**Control of mean nearest-neighbour distance in Te (P3_221) by strain along [0001] under uniaxial stress**

For Te (P3_221), the strain along [0001] under uniaxial stress is sought at which the mean nearest-neighbour distance equals 2.924 Å to within 0.001 Å. Each run uses PBE+D3(BJ) in VASP. The available settings are limited to 0, +1.2, +2.4 and +3.6 %.

At 0 %, the first run yields 2.917 Å. It is known that stretching a crystal usually moves its atoms apart. With the value so far too low, the search moves to +2.4 %, which yields 2.924 Å. With this result inside the tolerance, the search is complete after two runs.